Progress report: pressure and the density of La2PdO4 (I4/mmm)

My target is a density of 7.153 g/cm³ for La2PdO4 (I4/mmm), with a tolerance of 0.020 g/cm³. I vary the pressure and calculate each setting with PBE in CP2K 2026.2. Runs are possible only at 0, 2, 4, 6 and 8 GPa, so the answer has to come from these settings.

At 0 GPa I get 6.945 g/cm³. The value so far was too low. Since pressure raises the density, I moved to 2 GPa, on the side this points to, and obtained 7.057 g/cm³. On a linear estimate through the last two runs, the target lies at about 3.7 GPa. I used 4 GPa, the nearest available, and obtained 7.163 g/cm³. Since this is within the tolerance, no further runs were needed.